The task is to find the strain along [001] under uniaxial stress at which the maximum zone-centre phonon frequency without LO shift of RuOsAs4 (P2/m) reaches 306 cm⁻¹, within 1 cm⁻¹, using PBE calculations in VASP. Only the settings -1.5, -0.75, 0, +0.75 and +1.5 % were available for the runs.

With the setting at 0 %, the first result is 303 cm⁻¹. Since the value is below the target and a single run gives no direction, a second run follows at -1.5 %, giving 310 cm⁻¹. The last two runs, joined by a straight line, point to about -0.64 %. The run is made at -0.75 %, the nearest available setting, with a result of 306 cm⁻¹. That result lies close enough to 306 cm⁻¹, so no further run is needed.

Below, the runs are collected in the order in which they were performed.

| strain (%) | max. phonon at Γ, no LO shift (cm⁻¹) |
|---|---|
| 0 | 303 |
| -1.5 | 310 |
| -0.75 | 306 |